Calculations with LDA in CP2K were used to find the biaxial strain in the (010) plane at which the minimum optical phonon frequency of Si (C2/m) came to 95.8 cm⁻¹, to within 1.0 cm⁻¹. Runs were available for 0, +1.2, +2.4 and +3.6 %, and only for these.

Starting at 0 %, the calculation returned 76.7 cm⁻¹.

The first run used a setting at one end of the range and gave a value that was too low. The search therefore moved to the only side left and tried +2.4 %, which gave 90.5 cm⁻¹.

A straight line through the last two runs reached the target at about +3.3 %. The nearest available setting was +3.6 %, which gave 96.1 cm⁻¹.

Since this met the target within the tolerance, the search was complete after three runs.